Selecting from films with (11-20) faces by surface energy

Which of 11 films with (11-20) faces has a surface energy of 1.005 J/m², within 0.070 J/m²? We calculate the surface energy with PET-OMAD-S+D3(BJ) in UPET, one candidate at a time. The table lists the mean nearest-neighbour distance of every candidate, taken from earlier calculations.

```
candidate         crystal structure   film  mean nearest-neighbour distance (Å)
Mg5SeS4(11-20)                  R3m  6.0 Å                               2.3905
GaAlN2(11-20)                  P3m1  9.5 Å                               1.8601
In5SbP4(11-20)                  R3m  6.4 Å                               2.5484
B3SbAs2(11-20)                 P3m1  3.5 Å                               2.0154
ZnCdTeSe(11-20)                P3m1  6.4 Å                               2.5034
Al5AsP4(11-20)                  R3m  3.9 Å                               2.3077
AlB2P3(11-20)                  P3m1  3.4 Å                               1.9274
Zn4CdS5(11-20)                  R3m  7.7 Å                               2.2797
Ga2InAs2P(11-20)               P3m1  4.0 Å                               2.3900
YScAlN3(11-20)                 P3m1  4.8 Å                               2.0564
CdSnO3(11-20)                   R-3  8.2 Å                               2.0617
```

The choice follows a trend seen in earlier results for films with (11-20) faces. Those with a larger mean nearest-neighbour distance mostly have a lower surface energy.

The search begins with Ga2InAs2P(11-20), whose surface energy is 0.761 J/m². Since the value is too low, we choose Al5AsP4(11-20), whose mean nearest-neighbour distance is smaller at 2.3077 Å. Its result is 1.053 J/m². This crystal is the one the search looks for, and the search ends after two runs.